### Finding the pressure at which NiPd2PtSi4 (Pm) reaches a target lattice parameter b

To find the pressure that gives NiPd2PtSi4 (Pm) a lattice parameter b of 3.4347 Å (within 0.0020 Å), I ran a series of PBEsol calculations in VASP 6.6.1. Of all the settings one might want, only 0, 1.5, 3, 4.5 and 6 GPa can actually be computed.

Starting at 3 GPa, the calculation gives 3.4522 Å.

Here it helps to recall that pressure usually shortens the lattice parameters. The value is currently too high, so the next run uses 6 GPa and gives 3.4346 Å.

That counts as a match for the target, and the search is finished after two runs.

Exactly 3.4347 Å would lie at about 5.98 GPa, judging by interpolation between the runs.